## Finding a crystal with a chosen effective electron mass among crystals of space group Fm-3m that contain chlorine

Goal: an effective electron mass of 1.34 mₑ, within 0.01 mₑ, among 10 crystals of space group Fm-3m that contain chlorine. Method: PBEsol in VASP 6.6.1, applied to one candidate after another. The band gap of every candidate is known from earlier calculations. Here they are.

| candidate | band gap (eV) |
|---|---|
| Cs2AgPCl6 | 0.69 |
| Cs2AgBiCl6 | 1.59 |
| K2AgSbCl6 | 1.07 |
| Cs2AgSbCl6 | 1.12 |
| Cs2AgAsCl6 | 1.04 |
| CsTlCl3 | 0.73 |
| Cs2NaYCl6 | 5.04 |
| Rb2InAgCl6 | 0.76 |
| Ag2SnCl6 | 1.40 |
| Ag6HgCl8 | 0.76 |

For crystals of space group Fm-3m that contain chlorine, band gap and effective electron mass tend to rise together. A larger band gap mostly means a larger effective electron mass. This trend steers the search.

The search begins with Cs2AgBiCl6, which gives 0.37 mₑ.

The last result is too low. So the next candidate has a larger band gap: Cs2NaYCl6, at 5.04 eV. It gives 1.34 mₑ.

This is the crystal we were looking for. Its result matches the target, 1.34 mₑ.